### Biaxial strain in its plane as a route to a target mean nearest-neighbour distance in Bi2TeSe2 (single layer)

The biaxial strain in its plane is varied until the mean nearest-neighbour distance of Bi2TeSe2 (single layer) comes to 2.9591 Å, within 0.0010 Å. The runs use PBE in GPAW 26.7.0. Only -1.5, -0.75, 0, +0.75 and +1.5 % are possible as settings for the runs.

At +0.75 %, the first value is 2.9720 Å. So far the result is too high. It is known that stretching a crystal usually moves its atoms apart. This points to -0.75 % as the next setting, which gives 2.9587 Å. That meets the target within the tolerance, so the search finishes with two runs.